Finding a crystal with a set elastic constant C12 among crystals that contain calcium

Here the question was which of 10 crystals that contain calcium reaches an elastic constant C12 of 34 GPa, to within 2 GPa. The candidates were done one after another with PET-OMat-S in UPET 0.3.1.

Here is the volume per atom of each candidate, taken from earlier calculations:

```
candidate   structure  volume per atom (Å³)
Ca2TiNiO6      P4/mmm                 11.13
CaSi2          P4_332                 21.64
CaMnCoP2        I-4m2                 14.77
CaMg2AsP         P3m1                 22.76
CaIn        CsCl type                 28.92
CaCr4CoO8       F-43m                 11.61
CaRu4Sb12        Im-3                 24.39
CaZn3Ga          I4mm                 19.48
Ca3Ag3Sb2P        P-6                 23.55
CaZnGeSe3         P-6                 25.49
```

For crystals that contain calcium, earlier results suggest a trend: the volume per atom and the elastic constant C12 tend to move in opposite directions, so those with a larger volume per atom mostly have a lower elastic constant C12. This guides which one to pick. Starting with CaZnGeSe3, the calculated elastic constant C12 is 51 GPa. The result is above the target. I therefore moved to a crystal with a larger volume per atom, namely CaIn (28.92 Å³), which gives 34 GPa. This crystal is the answer, since its result is within the tolerance of the target.